At which biaxial strain in the (0001) plane does the band gap of Si5GeN8 (R-3m) come to 2.452 eV, within 0.020 eV? This is answered with calculations using PBEsol in VASP. The choice is limited to -1.5, -0.75, 0, +0.75 and +1.5 %, because runs were possible only at these settings.

At 0 %, the first calculation gives 2.367 eV.
This lies below the target. To find out which way to go, a second run is made at -0.75 %, and it gives 2.449 eV.
This meets the target within the tolerance, which ended the search.